Target: a mean nearest-neighbour distance of 2.001 Å for SrZnO2 (Pnma), with a tolerance of 0.003 Å. We vary the thickness of a film with (100) faces and calculate each case with HSE06 in the unnamed code. Only 5.8, 8.7, 11.6 and 14.5 Å are possible settings for a run here.

The first calculation is at 14.5 Å, and it gives 2.058 Å. The first run used an end of the available range and gave a value above the target. Only settings on one side remain, so 11.6 Å is run next. It gives 2.038 Å. We moved toward the target but not far enough. The next run, at 8.7 Å, gives 2.027 Å. Good direction, not there yet. Going further to 5.8 Å gives 2.002 Å. That is within the tolerance, so the search stops here.